Searching films with (110) faces that contain oxygen for a given ionisation energy

Which of 12 films with (110) faces that contain oxygen has an ionisation energy of 5.1 eV, within 0.2 eV? The ionisation energy is calculated with r2SCAN+D3(BJ)-ATM in the unnamed code, one candidate at a time. Values of mean nearest-neighbour distance, known from earlier calculations, are as follows for each candidate.

```
candidate,crystal structure,film,mean nearest-neighbour distance (Å)
IrO2(110),Pa-3,3.4 Å,1.893
BSbO4(110),I4_1/amd,4.4 Å,1.599
Bi2SeO6(110),Ccce,8.0 Å,1.885
GeO2(110),rutile,12.5 Å,1.837
SnO2(110),Pbcn,11.0 Å,2.013
MoO2(110),fluorite,8.7 Å,2.062
Ca2Ge3O8(110),C2/m,10.3 Å,1.876
HfSiO4(110),I4_1/amd,4.7 Å,1.720
ZrO2(110),P2_1/c,3.6 Å,1.983
Mg3Zn2O5(110),I4/mmm,6.4 Å,2.094
ThSiO4(110),I4_1/amd,12.6 Å,1.754
K2O(110),antifluorite,6.7 Å,2.667
```

For films with (110) faces that contain oxygen, earlier results suggest that a larger mean nearest-neighbour distance usually comes with a lower ionisation energy, so the choice follows that trend.

The calculation for HfSiO4(110), the first candidate, gives an ionisation energy of 8.2 eV.

The last value is too high. Choosing a larger mean nearest-neighbour distance leads to Mg3Zn2O5(110), with a mean nearest-neighbour distance of 2.094 Å, which gives 5.1 eV.

This crystal is the one sought, and the search ends.